For Zn2SiSnO6 (R3), the aim is a mean nearest-neighbour distance of 1.8738 Å, within 0.0005 Å. The question is what biaxial strain in the (11-20) plane gets there, and CHGNet 0.3.0+D3(BJ) calculations in the chgnet package answer it. Not every setting is open to calculation. Runs can be carried out at 0, +1.2, +2.4 and +3.6 % only.

The search opens at +3.6 %, with a result of 1.8817 Å.

It is well established that stretching a crystal usually moves its atoms apart. Given that the current value is too high, +1.2 % is the natural next choice, and it yields 1.8753 Å.

That was a move in the right direction, only too short. A run further on, at 0 %, yields 1.8729 Å.

No available setting hits the target. Between the neighbouring settings 0 % and +1.2 %, the results bracket 1.8738 Å without either being close enough. Of the pair, 0 % comes nearest, at 1.8729 Å. Drawing a straight line between the two results suggests the target would be met at about +0.4 %.